One candidate at a time, MACE-MPA-0 calculations in MACE 0.3.16 give the formation energy of 13 crystals of space group I-4, with the aim of reaching -1.852 eV/atom within 0.090 eV/atom. For each candidate, the volume per atom is already known from earlier calculations and is given below.

```
candidate   volume per atom (Å³)
Cu2ZnSnSe4                 23.95
SrCaTiPtO6                 12.18
Ag2GePbSe4                 29.85
Ga5SbP4                    22.40
AlPS4                      23.41
HfSnO4                     28.61
BeAg2SnSe4                 25.04
Zn4SiSnO8                  12.89
BPS4                       19.49
BAsO4                      12.33
AlAgPbTe4                  35.57
AlPSe4                     28.08
HfSiGeSnO8                 10.29
```

For crystals of space group I-4, earlier results indicate that the volume per atom and the formation energy tend to rise together: a larger volume per atom mostly means a higher formation energy. The choice of candidates follows this.

The first candidate is AlPS4, and its formation energy comes out as -0.555 eV/atom. This is above the target, and BAsO4 is chosen next for its smaller volume per atom of 12.33 Å³. It yields -1.845 eV/atom. The search ends here, as this crystal is the one that was looked for.